Hf2CrN3 (P-3m1): vary biaxial strain in the (0001) plane until the mean nearest-neighbour distance is 2.202 Å (tolerance 0.002 Å). Calculated with PBE+rVV10L using VASP. Runs are available only at 0, +1.5, +3 and +4.5 %.

Run 1, at 0 %: 2.177 Å. Value so far is too low. Since stretching a crystal usually moves its atoms apart, the next setting is +3 %, which gives 2.202 Å. That meets the tolerance. No further runs needed.